The task is to find which of 13 crystals of space group Cm has a formation energy of -0.19 eV/atom, within 0.04 eV/atom. The formation energy is calculated for one candidate at a time, with PBE+D3(BJ) in GPAW. The mean atomic mass is known for all candidates. The table lists it.

```
candidate     mean atomic mass (u)
Ga5In3TeSe7                   85.8
ReMoSe2S2                     84.0
MgCdBr2Cl2                    61.2
PtSeS                        102.0
WSnSe2S2                      87.4
AsPN2F4                       26.2
InBiSb4Te9                   130.6
Ga6Te4SeS                     86.6
Ti2As3P2Br3                   62.2
Hf2TiTe3Se3                  113.8
Sb4Te5Se                     120.4
Ga3In3Te2Se4                  93.7
HfSn3Se3S5                    77.7
```

For crystals of space group Cm, earlier results link mean atomic mass and formation energy. A higher value of one mostly comes with a higher value of the other. The choice of candidates follows this. The search starts with WSnSe2S2. The result is -0.32 eV/atom. The value is below the target. The next candidate should have a higher mean atomic mass. Ga3In3Te2Se4 has 93.7 u, and it gives -0.44 eV/atom. Contrary to the rule of thumb, Ga3In3Te2Se4 moved the result away from the target. Other factors besides the mean atomic mass play a part. The search goes on from here. Since that falls short, I pick Hf2TiTe3Se3, with the higher mean atomic mass of 113.8 u. Its result is -1.02 eV/atom. For Hf2TiTe3Se3, the value went the wrong way. The mean atomic mass alone does not decide the outcome. The search continues. With the value too low, a higher mean atomic mass is sought, and InBiSb4Te9 (130.6 u) is selected. It returns -0.16 eV/atom. This is within the tolerance. This crystal is the one sought.